The question for NbW3SeS7 (P3m1) is this: at which biaxial strain in the (0001) plane does its strain normal to the plane come to -0.21 %, within 0.05 %? Calculations with r2SCAN+D3(BJ) in GPAW will tell us. The only settings at which we can run the calculation are -1.5, -0.75, +0.75 and +1.5 %.

We begin at +1.5 %, where the calculation yields -0.46 %. To correct a value that is too low, we use the fact that a crystal that is stretched in a plane usually gets thinner across it. It points to +0.75 % as the next setting, for which we find -0.23 %. Since this is within the tolerance of the target, the search ends at this point.